The goal is the isotropic strain at which ZnSe (zinc blende) has a shortest interatomic distance of 2.528 Å, to within 0.004 Å. Runs use r2SCAN in the unnamed plane-wave code. Only the settings 0, +0.5, +1, +1.5, +2, +2.5 and +3 % are available for runs.

The search begins at 0 %, with a result of 2.453 Å. The value so far is too low. Since stretching the lattice lengthens the bonds, the next setting is +1 %, which gives 2.478 Å.

From a linear estimate the target lies at about +3.00 %. Running at the nearest setting, +3 %, yields 2.527 Å. This meets the target of 2.528 Å within tolerance, and the search ends after three runs in total.